At which pressure does the volume per atom of HgTe (rock salt) reach 27.3 Å³, within 0.1 Å³? We answer this with r2SCAN calculations in VASP. We can only run the calculations at 0, 1, 2, 3 and 4 GPa.

The first run, at 4 GPa, gives 26.6 Å³. The value so far is too low. Since pressure lowers the volume per atom, we move to 3 GPa, which gives 27.0 Å³. Following a straight line through the two latest results, the target should lie near 2.2 GPa. The run at 2 GPa, the nearest setting, gives 27.4 Å³. That is within the tolerance, and the search ends after three runs.